Bi (P4/nmm): density as a function of pressure

For Bi (P4/nmm), the pressure was sought at which the density equalled 10.617 g/cm³ to within 0.020 g/cm³. The density was calculated with PBEsol using VASP. Runs were possible only at the following settings: 0, 0.5, 1 and 1.5 GPa.

Starting at 0 GPa, the calculation gave a value of 10.404 g/cm³. The current value was too low, and because pressure raises the density, the search turned to the side this implied. At 1 GPa the result was 10.629 g/cm³. This met the target of 10.617 g/cm³ within the tolerance, and no further runs were made.